Calculations with HSE06@PBE in GPAW 26.7.0 were used to find which of 14 films with (010) faces has an ionisation energy of 9.27 eV, within 0.20 eV. We calculated one candidate at a time. Before these calculations, the structures were relaxed with PBEsol, which is a different method. For each candidate, the band gap has been calculated previously. The values are collected below.

```
candidate       crystal structure                     film  band gap (eV)
AlIn2N3(010)                 Imm2                   20.3 Å           1.55
ZrO2(010)                  P2_1/c                    5.2 Å           3.65
SiO2(010)                  Pna2_1                   10.6 Å           5.62
BaSn2PbS4(010)                  –  12 Å, Pb at the surface           2.41
YTaO4(010)                 P2_1/c                    9.9 Å           5.50
MgCd2Te3(010)                Imm2                   13.7 Å           2.35
BaSeO3(010)                P2_1/m                   11.3 Å           4.92
InI(010)                        –  12 Å, In at the surface           1.80
RbTlTe(010)                  Pnma                   10.2 Å           1.83
Ga3InN4(010)                   Cm                    8.2 Å           2.26
Al2GaAsP2(010)                  –  12 Å, As at the surface           1.77
SiGeN2O(010)                   Cc                    8.5 Å           3.77
TaInO4(010)                  P2/c                    5.8 Å           4.57
ZnSiS3(010)                    Cc                   16.7 Å           2.75
```

The search is guided by a trend seen in earlier results for films with (010) faces. In these, a larger band gap is mostly accompanied by a higher ionisation energy.

1. The first calculation, for YTaO4(010), gave 8.59 eV.
2. With the result below the target, we turned to SiO2(010), whose band gap of 5.62 eV is larger. It yielded 9.39 eV.

It is therefore the crystal that was looked for. The search required two runs.